**What pressure gives BaCaTi2O6 (Pm) the mean nearest-neighbour distance we are after**

To find the pressure at which BaCaTi2O6 (Pm) has a mean nearest-neighbour distance of 2.027 Å (within 0.001 Å), I did a series of PBEsol runs with VASP. I should mention that I'm limited to 0, 4, 8 and 12 GPa, and runs at any other setting aren't possible.

Starting at 0 GPa, I obtained 2.023 Å.

The opening run took the setting at one limit of the range and fell short. Every remaining candidate therefore lay on one side, and 4 GPa came next, giving 2.027 Å. That falls within the tolerance, so no further runs were needed.